## A target maximum zone-centre phonon frequency without LO shift among crystals that contain indium

Which of 9 crystals that contain indium has a maximum zone-centre phonon frequency without LO shift of 208.2 cm⁻¹, within 20.0 cm⁻¹? Candidates are calculated one at a time with PBEsol in SIESTA.

Earlier calculations already give the volume per atom of every candidate, listed below.

```
candidate  structure  volume per atom (Å³)
RbInBr4       P2_1/c                32.988
InCuTeS          R3m                26.044
InRh       CsCl type                16.464
InAg         WC type                19.977
ZnAlInO4         R3m                11.892
InBSbAs         Pmm2                22.972
InBAsP          Pmm2                19.006
Al2GaInN4      P-42m                11.931
ScInO3           R3m                12.881
```

For crystals that contain indium, past results show a larger volume per atom usually together with a lower maximum zone-centre phonon frequency without LO shift. Candidates are picked accordingly.

For ZnAlInO4, the first candidate, the calculated maximum zone-centre phonon frequency without LO shift is 686.3 cm⁻¹. Too high. Next is InBSbAs, which has a larger volume per atom (22.972 Å³), giving 618.9 cm⁻¹. The result lies above the target, so the search moves to a larger volume per atom. RbInBr4, at 32.988 Å³, gives 216.8 cm⁻¹. Found it. This crystal meets the tolerance after three runs.